Question: which of the 14 crystals that contain zinc has an effective hole mass of 2.577 mₑ, within 0.090 mₑ? I calculate the effective hole mass with LDA in VASP 6.6.1, one candidate at a time. I did not relax the structures with the method used for these numbers. They were relaxed with PBEsol first. Earlier calculations give the following band gap for the candidates:

| candidate | structure | band gap (eV) |
|---|---|---|
| CaZnW2O8 | P2 | 3.16 |
| ZnBe3Cd2Te3Se3 | P31m | 1.20 |
| ZnCd3Te4 | P3m1 | 0.58 |
| Zn3GaBN4 | Cc | 0.78 |
| Zn4Te3Se | P-43m | 0.94 |
| Zn3HgSe4 | Cm | 0.36 |
| ZnH4SeN2 | P2_1 | 2.32 |
| Zn4TeSe3 | P-43m | 0.91 |
| ZnSnO3 | R32 | 1.13 |
| ZnSiCS | R3m | 0.83 |
| MgZn3Hg2S6 | Cm | 0.81 |
| MgZnSnO3 | P3m1 | 0.78 |
| ScZnInO4 | R3m | 1.81 |
| Ta2ZnO6 | P4_2/mnm | 2.72 |

Earlier results for crystals that contain zinc show that those with a larger band gap mostly have a larger effective hole mass. I use this to choose the next candidate.

For Ta2ZnO6, the first candidate, the effective hole mass is 1.861 mₑ.

Below target, so I go to CaZnW2O8, with a larger band gap of 3.16 eV, and get 2.518 mₑ.

This is the crystal I was looking for, and the search ends after two runs.